The question for AlSb (wurtzite) is at which biaxial strain in the (0001) plane its density reaches 4.33 g/cm³, within 0.01 g/cm³. We answer it with PET-OMAD-S calculations in UPET 0.3.1. The available settings are -4.5, -3, -1.5 and 0 %, and any answer must come from this list.

The first run, at 0 %, gives 4.24 g/cm³. Our current value was too low. Physics helps here: stretching a crystal usually lowers its density. That fixes the side of the next setting, -3 %, and the run there gave 4.44 g/cm³. From a linear estimate through the last two points, the target lies near -1.3 %. We ran the closest available setting, -1.5 %, and obtained 4.33 g/cm³. This lies close enough to the target value of 4.33 g/cm³, so no further runs are needed.